## Screening crystals that contain antimony for a target band gap

Among 11 crystals that contain antimony, we look for one whose band gap is 0.326 eV, give or take 0.080 eV, using GLLB-SC in GPAW to calculate one candidate after another. These calculations start from structures that had already been relaxed with PBE+D3(BJ). What is known in advance is the mean atomic mass of each candidate, given in the following table.

\begin{tabular}{lr}
\hline
candidate & mean atomic mass (u) \\
\hline
BiSb3Te5Se (R3m) & 129.12 \\
TaSbCl8 (Cmmm) & 58.63 \\
Bi2Sb2Te3S3 (R3m) & 114.05 \\
Bi3SbTe3S3 (Pm) & 122.77 \\
Bi2SbAsS4I4 (Pm) & 104.21 \\
Sb2SeSI2 (Pmc2\_1) & 101.39 \\
Sb2As2Te5Se (Pm) & 111.03 \\
Sb4SeS5 (Cm) & 72.63 \\
Bi4Sb4Te3Se3S6 (Pm) & 106.75 \\
Bi2Sb2Te5Se (Pm) & 137.85 \\
BiSbTe3 (C2/m) & 142.71 \\
\hline
\end{tabular}

Among crystals that contain antimony, a higher mean atomic mass has mostly gone with a smaller band gap in earlier results, and the search uses this to pick candidates.

The first candidate is Bi4Sb4Te3Se3S6, with a band gap of 0.603 eV.

The result lies above the target. We move to a crystal with a higher mean atomic mass, Sb2As2Te5Se (111.03 u), and get 0.373 eV.

This is the crystal the search was looking for, found after two runs.